For AlN (zinc blende), which biaxial strain in the (111) plane brings the mean nearest-neighbour distance to 1.901 Å, within 0.001 Å? Each trial is a MACE-MPA-0+D3(BJ) calculation in MACE. The available settings are -2, -1, 0, +1 and +2 %. There are no runs at any other setting.

First run, at 0 %: 1.896 Å. Current value: too low. The physics says that stretching a crystal usually moves its atoms apart, so the next setting is +1 %, and it yields 1.899 Å.

Draw a straight line through the last two points: it hits the target near +1.7 %. We take +2 %, the closest setting, and get 1.901 Å. That is within the tolerance, so the search stops here.